Calculations with PET-OMAD-S, run in UPET, are used to locate the biaxial strain in the (001) plane at which the density of TiSi2C3 (I-4m2) comes to 3.473 g/cm³, with a tolerance of 0.004 g/cm³. Calculations are available at -1, -0.5, 0, +0.5 and +1 % and at no other settings.

We begin at 0 %, where the calculation yields 3.456 g/cm³.

The value so far is too low. Since stretching a crystal usually lowers its density, the next setting is -1 %, which gives 3.497 g/cm³.

The linear estimate from the last two runs is about -0.41 %, and the nearest available setting, -0.5 %, yields 3.476 g/cm³.

Since this falls within the tolerance, the search is complete.